The question addressed is which biaxial strain in the (001) plane brings the mean nearest-neighbour distance of Ti7Al4Cu3 (P4mm) to 2.747 Å, within 0.001 Å. Answers are obtained from MACE-MPA-0 calculations carried out in MACE. Within this study, a crystal can be evaluated at -3, -2, -1 and 0 % only.

Starting at 0 %, one obtains 2.756 Å.

The result up to this point is too high. Given that stretching a crystal usually moves its atoms apart, the setting -2 % is examined next. It gives 2.737 Å.

A straight line through the last two results reaches the target at about -0.9 %. The nearest available setting, -1 %, gives 2.747 Å.

The result lies within the tolerance, so the search is concluded.